## The biaxial strain in the (100) plane at which HfNbSn2S8 (Cm) attains a chosen mean nearest-neighbour distance

Here the question is at which biaxial strain in the (100) plane the mean nearest-neighbour distance of HfNbSn2S8 (Cm) comes to 2.505 Å (within 0.001 Å). Calculations with PBE+D3(BJ) in VASP 6.6.1 provide the answer. Runs are available at -1, -0.5, 0, +0.5 and +1 % and at no other settings.

A first run at 0 % returns 2.510 Å. The value so far is too high. Since stretching a crystal usually moves its atoms apart, the next run moved to −1 %, which gave 2.506 Å. The result falls within the tolerance, so this setting is the one we keep.